The strain along [111] under uniaxial stress required for Ge (diamond) to have a longitudinal speed of sound of 4.864 km/s, within a tolerance of 0.010 km/s, is found through a series of PBEsol calculations in Quantum ESPRESSO. Calculations are available only at the settings -2.4, -1.2, 0, +1.2 and +2.4 %.

The opening run is made at +1.2 % and gives 4.921 km/s. To learn which way to move from a value above the target, a second calculation is carried out at -1.2 %. It gives 5.021 km/s.

The last two runs, joined by a straight line, point to roughly +2.6 %. At +2.4 %, the closest setting that can be used, the result is 4.865 km/s. This satisfies the tolerance, which concludes the search.